The aim here is to find the biaxial strain in its plane at which the band gap of Pb2SeS (single layer) reaches 1.210 eV, within 0.010 eV. This is done with calculations using LDA in FLEUR. A separate method, PBEsol, was used to relax the crystal structures before these calculations were made. Only a fixed set of settings is available for the runs, namely -1.6, -0.8, 0, +0.8 and +1.6 %.

The search starts at +0.8 %, where the result is 1.273 eV. The value is above the target. Since a single run does not show the direction, a second run at -0.8 % is needed, and it gives 1.180 eV.

A linear estimate from the last two runs gives about -0.28 %. The next run is therefore made at 0 %, the nearest available setting, and gives 1.228 eV. Between -0.8 % and 0 % there are no further settings to try, and the target of 1.210 eV lies between their results without either being within the tolerance. The closest result is 1.228 eV, obtained with 0 %. A straight line between the two points crosses the target at about -0.30 %.